Looking through crystals of space group R32 that contain oxygen for a given minimum direct gap

The question is which of 12 crystals of space group R32 that contain oxygen has a minimum direct gap of 2.312 eV, within 0.100 eV. The minimum direct gap is calculated for one candidate at a time with PBE in Quantum ESPRESSO. The mean nearest-neighbour distance of each candidate is known from earlier calculations and is listed below.

```
candidate,mean nearest-neighbour distance (Å)
Be2TlBO3F2,1.6270
SrSc2ZrO6,2.0547
RbBe2BO3F2,1.6240
LaGa3B4O12,1.5206
LaLuAl2O6,1.9881
LaSc2BiO6,2.1526
ScAlO3,1.9729
KLiTa2O6,2.0911
GeO2,1.7614
NaLiTa2O6,2.0335
RbLiTa2O6,2.1315
ZnSnO3,2.0527
```

For crystals of space group R32 that contain oxygen, earlier results suggest that a larger mean nearest-neighbour distance mostly goes with a smaller minimum direct gap, and the choice of candidates follows this. The first candidate is SrSc2ZrO6, and its minimum direct gap comes out as 3.150 eV. The result is above the target. I turn to a crystal with a larger mean nearest-neighbour distance, LaSc2BiO6 (2.1526 Å), which gives 1.866 eV. A linear estimate from the last two results gives a mean nearest-neighbour distance of about 2.1186 Å. The closest remaining candidate is RbLiTa2O6 (2.1315 Å). Its result is 2.356 eV. The search is complete after three runs, since this crystal is the one that was looked for.